# Determination of the share of S replaced by Te at which W2MoSe3S3 (single layer) attains a specified lattice parameter a

The task is to find the share of S replaced by Te at which W2MoSe3S3 (single layer) has a lattice parameter a of 3.205 Å, to within 0.008 Å. The answer is sought through PBEsol calculations in GPAW. The available runs are limited to the settings 0, 33.3, 66.7 and 100 %.

The search begins at 100 %, which gives 3.377 Å. At the extreme setting used first, the value was too high. This leaves only the settings on one side to be tried. The run at 66.7 % gives 3.321 Å. The previous step moved towards the target without reaching it. Continuing to 33.3 % yields 3.269 Å. Since the last step helped but fell short, the setting is taken further, to 0 %, where the result is 3.208 Å. That result lies within the tolerance, and the search is complete.